At what pressure does SnPb2O4 (P4_2/mbc) reach a lattice parameter a of 8.779 Å, to within 0.020 Å? Calculations with PBE in VASP can settle this. For this one, runs can be done at 0, 2, 4 and 6 GPa and nowhere in between.

The first run, at 6 GPa, gives 8.592 Å.

At this point the result is too low. The physics helps here: pressure usually shortens the lattice parameters. So 2 GPa is the sensible next step, and it returns 8.789 Å.

The result is within the tolerance around the target, which ends the search after two runs.